Target band gap of MgO (rock salt): scan in thickness of a film with (001) faces

This section finds the thickness of a film with (001) faces giving MgO (rock salt) a band gap of 5.928 eV, within 0.008 eV, using PBE0@PBE calculations in GPAW. The calculations use structures previously relaxed with r2SCAN. The data set contains runs at 6.3, 8.4, 10.5 and 12.6 Å and at no other settings.

A first calculation at 6.3 Å gives 5.768 eV. After the first run, at a boundary setting, the value fell short of the target. The search continues on the one remaining side with 8.4 Å, which yields 5.861 eV. Right direction, insufficient step. Next run at 12.6 Å: 5.928 eV. This value meets the target within the tolerance, and the search is finished after three runs.